Our goal was an effective hole mass of 0.68 mₑ, within 0.01 mₑ, for ZrGePb2N4 (Cm). The question was which biaxial strain in the (100) plane gave this, and we found out by calculation with PBEsol in VASP. We could only run calculations at -3, -2, -1 and 0 %, so we limited the search to these settings.

The first run, at 0 %, gave 0.81 mₑ. We had started at one end of the range, and the result there was already too high. Because no setting lay further out on that side, the search could only continue in the other direction. The next run used -2 % and returned 0.70 mₑ. Still short of the target, we kept going in the same direction to -3 %. The result was 0.67 mₑ. The value lay within the tolerance, and the search was complete after three runs. An interpolation between the runs put the exact value of 0.68 mₑ at about -2.67 %.